## Searching crystals of two elements for a target electronic permittivity

Using PBE+D3(BJ) in VASP, we calculated the electronic permittivity for one candidate at a time in order to find which of 10 crystals of two elements reaches 2.3 within 0.2. Structural relaxation had been performed separately, using PBEsol, before the properties were calculated.

Earlier calculations provide the minimum direct gap of each candidate. These are collected in the following table.

```
candidate    structure  minimum direct gap (eV)
SiC               P3m1                      2.9
Si3N4            Fd-3m                      3.4
Si3N4           P6_3/m                      4.5
AlF3              R-3c                      7.8
Si3N4            I-43d                      4.3
CaF2            Pmc2_1                      6.8
CaF2          fluorite                      7.7
CsI          rock salt                      4.0
ZnTe       zinc blende                      1.3
SiC        zinc blende                      4.5
```

For crystals of two elements, previous calculations indicate that those with a larger minimum direct gap mostly have a lower electronic permittivity, and the next candidate was chosen on this basis.

The search started with SiC (zinc blende), yielding 7.0.

To lower the value, a candidate with a larger minimum direct gap was selected. AlF3, with 7.8 eV, gave 2.0.

A linear estimate based on the two latest results puts the target near a minimum direct gap of 7.6 eV. The nearest remaining candidate is CaF2 (fluorite), with 7.7 eV, which yielded 2.3.

This crystal thus satisfies the target of 2.3 and concludes the search.